# Searching over the strain along [001] under uniaxial stress to reach a target band gap for YNbO4 (P2_1)

Our goal was a band gap of 2.729 eV, within 0.009 eV, for YNbO4 (P2_1). The question was which strain along [001] under uniaxial stress gave this, and we found out by calculation with PBEsol in the unnamed code. We restricted ourselves to 0, +0.75, +1.5 and +2.25 %, because no calculations could be carried out at any other setting.

Our first run was at 0 %. It gave 2.606 eV. We had started at one end of the range, and the result there was already too low. Because no setting lay further out on that side, the search could only continue in the other direction. The next run used +1.5 % and returned 2.704 eV. Still short of the target, we kept going in the same direction to +2.25 %. The result was 2.749 eV. The results for +1.5 % and +2.25 % lay on either side of the target of 2.729 eV, but each was outside the tolerance. Because +1.5 % and +2.25 % were adjacent settings, the search stopped here. The nearest result came from +2.25 %, at 2.749 eV. Interpolating linearly, we found that the target would be met at about +1.92 %.